# Selecting from crystals of space group F-43m that contain fluorine by volume per atom

Task: among 10 crystals of space group F-43m that contain fluorine, find one whose volume per atom is 18.9 Å³, within 0.4 Å³. Candidates are computed one after another. We use PBE in VASP 6.6.1. We already know the mean atomic mass of every candidate. The table lists these values.

```
candidate	mean atomic mass (u)
NaTa4F	127.6
TaF4	51.4
CoGeF4	34.6
Si3F4	22.9
Ge5F	63.7
LaY4F	85.6
LaF5	39.0
ZrBeF4	29.4
CaZrF4	34.5
HfTa4F	153.5
```

We limit the rule to crystals of space group F-43m that contain fluorine. For these, earlier results show that a higher mean atomic mass mostly means a larger volume per atom. The next candidate is chosen accordingly.

The search begins with CaZrF4. It gives 12.5 Å³. The result lies below the target. So we move to a higher mean atomic mass. Ge5F, with 63.7 u, gives 19.0 Å³. The result meets 18.9 Å³. So this crystal is the answer.